I want the pressure at which WMoO6 (Cmmm) has a mean nearest-neighbour distance of 1.8722 Å, to within 0.0020 Å. The runs are r2SCAN calculations in VASP. Runs are possible at 0, 5, 10 and 15 GPa only, so I have to work with those points.

At 0 GPa the first run gives 1.8996 Å. Pressure usually brings the atoms closer together. With the current value too high, that points me to 10 GPa, and the run there gives 1.8735 Å. The result matches the target of 1.8722 Å closely enough, so I end the search.